Our goal was a mean nearest-neighbour distance of 2.4143 Å, within 0.0010 Å, for MoP2 (C2/m). The question was which thickness of a film with (100) faces gave this, and we found out by calculation with PBE in Quantum ESPRESSO. We restricted ourselves to 3.7, 7.4, 11.1 and 14.9 Å, because no calculations could be carried out at any other setting.

As a starting point we chose 14.9 Å. The result was 2.4110 Å. We had started at one end of the range, and the result there was already too low. Because no setting lay further out on that side, the search could only continue in the other direction. The next run used 11.1 Å and returned 2.4137 Å. That result fell within the tolerance of the target, and we ended the search after two runs.